### Selection of a crystal by effective electron mass from crystals that contain tin

The question is which of 9 crystals that contain tin has an effective electron mass of 0.16 mₑ, within 0.01 mₑ. The effective electron mass is calculated with PBEsol+D3 in SIESTA, one candidate at a time. All calculations start from geometries that had been relaxed with r2SCAN. The band gap of each candidate is known from earlier calculations and is listed in the following table.

```json
[
  {"candidate": "SiGe2SnO8", "structure": "C2/m", "band gap (eV)": 1.7},
  {"candidate": "RbSn2N3O12", "structure": "R-3", "band gap (eV)": 2.5},
  {"candidate": "RbSn2P3O12", "structure": "R-3", "band gap (eV)": 3.5},
  {"candidate": "RbSn2As3O12", "structure": "R-3", "band gap (eV)": 2.5},
  {"candidate": "SnSiO4", "structure": "P2", "band gap (eV)": 2.1},
  {"candidate": "MgSnO2", "structure": "Pmmn", "band gap (eV)": 1.7},
  {"candidate": "Ga8GeSnO16", "structure": "P-1", "band gap (eV)": 2.0},
  {"candidate": "ZnSnO2", "structure": "Pmmn", "band gap (eV)": 0.6},
  {"candidate": "RbSn2Sb3O12", "structure": "R-3", "band gap (eV)": 1.8}
]
```

Among crystals that contain tin, a larger band gap has in earlier results mostly gone with a larger effective electron mass, which served as a guide in choosing the next candidate. A calculation for SnSiO4, the first candidate, yields 0.46 mₑ. Too high a value calls for a smaller band gap, so SiGe2SnO8, with 1.7 eV, follows and gives 0.25 mₑ. As the value is above the target, ZnSnO2 is chosen next for its smaller band gap of 0.6 eV, and it gives 0.16 mₑ. Its result meets the target of 0.16 mₑ within the tolerance, which identifies it as the crystal sought.